Finding the strain along [111] under uniaxial stress that gives SiSn (zinc blende) a chosen mean nearest-neighbour distance

Calculations with revPBE in ABINIT determine the strain along [111] under uniaxial stress that brings the mean nearest-neighbour distance of SiSn (zinc blende) to 2.6484 Å within 0.0010 Å. The available settings are limited to -1, 0, +1 and +2 %.

At 0 % the value is 2.6458 Å.

As stretching a crystal usually moves its atoms apart, a value that is too low points to +2 %. That run gives 2.6519 Å.

The last two runs, joined by a straight line, put the target near +0.9 %. At +1 %, the closest setting available: 2.6486 Å.

That matches 2.6484 Å within tolerance, and the search stops here, after three runs.